Setting the minimum direct gap of ZnS (wurtzite) by variation of shear strain between [11-20] and [1-100]

The question is at which shear strain between [11-20] and [1-100] the minimum direct gap of ZnS (wurtzite) reaches 1.767 eV, within 0.004 eV. Calculations with LDA in FLEUR are used to answer it. Structural relaxation was carried out separately, with PBE, before the present calculations. No settings other than 0, +1.2, +2.4 and +3.6 % could be computed in this series.

A first calculation was made at +1.2 %. It gave 1.794 eV. As the value is too high and the direction is not yet known, a second point was calculated at +3.6 %. The result was 1.736 eV. The last two results, joined by a straight line, indicate roughly +2.3 %. At +2.4 %, the closest setting, the result was 1.766 eV. The target is thus met within the tolerance, and the search concludes.